The question was at which strain along [001] under uniaxial stress the uniaxial stress of LaIrGe (I4_1md) reached 1.0 GPa, within 0.1 GPa. It was answered with PET-OMat-S calculations in UPET. Runs were available for -1.6, -0.8, +0.8 and +1.6 %, and only for these.

A first run was made at -1.6 %. It gave -1.5 GPa. It is known that more stretching needs more tensile stress. With the value too low, -0.8 % was chosen next and gave -0.7 GPa. A linear estimate from the last two runs put the target at about +0.90 %. The run was made at +0.8 %, the closest setting available, and gave 0.6 GPa. A straight line through the last two runs reached the target at about +1.29 %. The nearest available setting was +1.6 %, which gave 1.0 GPa. The search ended here, since the result was within the tolerance.